We look for the pressure at which MoN (NiAs type) has a change in volume per atom of −2.0 %, within 0.1 %. The runs use optB86b-vdW in VASP. Calculations exist for 2.5, 5, 7.5 and 10 GPa and for no other settings.

The first run, at 10 GPa, gives −2.6 %. After a first run at the end of the range that came out too low, only one direction is left. 5 GPa gives −1.3 %. A linear estimate from the last two runs points to about 7.7 GPa. We run the nearest setting, 7.5 GPa, and get −2.0 %. That matches −2.0 % within the tolerance, and the search is done.